The task is to find the biaxial strain in the (010) plane at which the minimum direct gap of TaNO (P2_1/c) reaches 2.187 eV, within 0.010 eV. This is answered by calculations with LDA in Quantum ESPRESSO 7.5. A run may be performed at each of the settings -0.8, 0, +0.8 and +1.6 %, but at no other setting.

The initial calculation at 0 % yields 2.069 eV.

The result lies below the target, and one run alone does not indicate the direction of change. A second run at +1.6 % gives 2.187 eV.

This is within the tolerance, and the search ends here.